The aim is to find, among 10 crystals of space group P4/mmm, one with a density of 4.3 g/cm³, within 0.4 g/cm³. Candidates are calculated one by one with LDA in VASP 6.6.1.

Known values of mean atomic mass for the candidates:

```
candidate	mean atomic mass (u)
NaScSe2	56.47
BaSrI4	122.09
CaPb	123.64
CdPd	109.41
ZnRe	125.80
ZrCu2	72.77
K2Pd	61.54
NaLaS2	56.51
TiAgHg2	139.23
CdRe	149.31
```

For crystals of space group P4/mmm, previous results link a higher mean atomic mass to a higher density in most cases, which informs the next choice.

The search starts with CaPb, which gives 7.5 g/cm³. The result exceeds the target. Next is a crystal with a lower mean atomic mass, CdPd (109.41 u), which gives 11.3 g/cm³. With CdPd, the result went the wrong way, so the mean atomic mass is not all that counts. The search goes on from here. Since the value is above the target, a candidate with a lower mean atomic mass follows: NaScSe2, at 56.47 u. Result: 4.6 g/cm³. This is the crystal sought, and the search ends.